For FeAs (Pnma), the biaxial strain in the (001) plane is adjusted until the calculated in-plane stress lies within 0.800 GPa of -10.538 GPa. All runs use PET-OMat-S in UPET. Only the settings -3, -1.5, +1.5 and +3 % can be computed.

The search begins at -1.5 %, where the value obtained is -4.862 GPa.

The current result is too high, and more stretching needs more tensile stress. The search therefore moves to -3 %. Result: -10.028 GPa. The result lies within the tolerance, so the search ends here.